I want to know at which biaxial strain in the (001) plane the density of HgSnH2O4 (Pmc2_1) reaches 7.14 g/cm³, within 0.01 g/cm³. I answer this with r2SCAN calculations in VASP. The available runs cover -1, 0, +1 and +2 % and nothing in between.

Starting at +2 %, I obtain 7.07 g/cm³. At this point the value was too low, and it is known that stretching a crystal usually lowers its density. Following that, I tried +1 %, which gave 7.14 g/cm³. That is within the tolerance, so I ended the search here after two runs.